You want to know what biaxial strain in the (0001) plane brings the volume per atom of HfCdB2O6 (R-3) to 10.87 Å³, give or take 0.01 Å³. I find out with PBEsol in GPAW. Keep in mind that the setup allows 0, +0.8, +1.6 and +2.4 % and nothing else.

At 0 %, the first run comes out at 10.80 Å³. The value so far is too low. Since stretching a crystal usually gives it more volume, I move to +1.6 %, which gives 10.93 Å³.

Drawing a straight line through the last two results, I expect the target near +0.86 %. I run the nearest available setting, +0.8 %, and get 10.87 Å³. That result is close enough to 10.87 Å³, and the search ends after three runs.

You can find every run from above in this table, kept in the order in which I made them.

```
strain (%)	volume per atom (Å³)
0	10.80
1.6	10.93
0.8	10.87
```